## In6Sb3As2P (Cm): setting the volume per atom by way of the biaxial strain in the (100) plane

The question here is at which biaxial strain in the (100) plane the volume per atom of In6Sb3As2P (Cm) reaches 27.103 Å³, within 0.020 Å³, and we answer it with PBE calculations in SIESTA. Now, runs can be done at -1, -0.5, 0, +0.5 and +1 %, but not at any other setting.

Beginning at +0.5 %, the result is 27.490 Å³. What we have so far is too high. Physics helps here: stretching a crystal usually gives it more volume. Following that, the next setting is -0.5 %, and it gives 27.153 Å³. The step was in the right direction but too small. At -1 %, further on, we get 27.102 Å³. That is within the tolerance of the target, so the search stops here. Interpolated between the runs, the setting for exactly 27.103 Å³ would be about -0.990 %.